At which biaxial strain in the (0001) plane does the volume per atom of Mg2Cu3Au (R-3m) reach 15.522 Å³? A deviation of 0.020 Å³ is allowed. The runs use SevenNet-l3i5 in SevenNet 0.13.0. The settings at which a calculation may be performed are restricted to -0.75, 0, +0.75 and +1.5 %.

The first run is at 0 %. It gives 15.620 Å³.
So far the result was too high. It is known that stretching a crystal usually gives it more volume. That pointed to -0.75 % as the next setting. The run gave 15.519 Å³.
This result is within the tolerance. In total the search used two runs.
An interpolation between the runs gives a setting of about -0.728 % for exactly 15.522 Å³.